Which of the crystals of space group P2/m had the mean nearest-neighbour distance we wanted

The search ran over 12 crystals of space group P2/m, looking for a mean nearest-neighbour distance of 2.158 Å within 0.030 Å. Candidates were calculated one after another with PBE in SIESTA.

We already had the mean atomic mass for each candidate, as the table below shows.

| candidate | mean atomic mass (u) |
|---|---|
| La4SeSO4 | 73.07 |
| ZrTi3O8 | 30.23 |
| TiTaAl8 | 44.47 |
| Rb2Cd8AsP5 | 81.25 |
| Mg4SiSnO8 | 26.57 |
| Sr4ZrHf2SnO12 | 55.47 |
| LaYF6 | 42.73 |
| Co2PtPbO4 | 73.02 |
| TiV3O8 | 27.39 |
| BaLuAl4Ge4 | 71.07 |
| Mg3ZnCdO5 | 33.07 |
| SrCu2N2 | 48.55 |

For crystals of space group P2/m, earlier results suggested that when the mean atomic mass was higher, the mean nearest-neighbour distance was mostly larger too. That steered the choice.

The search began with TiV3O8, at 1.923 Å. Since the result was below the target, we moved to a higher mean atomic mass and took LaYF6 (42.73 u), which gave 2.318 Å. From the last two results, a straight line gave about 36.52 u as the mean atomic mass to aim for. Among the remaining crystals Mg3ZnCdO5 was closest, at 33.07 u, and it gave 2.153 Å. That result met the target, and we were done after three runs.